For PdTe (NiAs type), the question is which biaxial strain in the (0001) plane brings the volume per atom to 20.809 Å³ within 0.030 Å³. Calculations with PBEsol in VASP 6.6.1 were used to find out. Only a fixed set of settings was available for the calculations, namely -1.5, -0.75, 0, +0.75 and +1.5 %, so the answer has to be one of these.

I started at 0 %, which gives 21.018 Å³. It is known that stretching a crystal usually gives it more volume. As the result up to this point was too high, this pointed towards -1.5 %, which gave 20.727 Å³. A straight line through the last two runs reaches the target at about -1.08 %. The nearest available setting is -0.75 %, which gives 20.866 Å³. Although 20.809 Å³ falls between the results for the adjacent settings -1.5 % and -0.75 %, neither result is within the tolerance, so no suitable setting was found. The best available is -0.75 %, which gives 20.866 Å³. A linear estimate between the two places the target at about -1.06 %.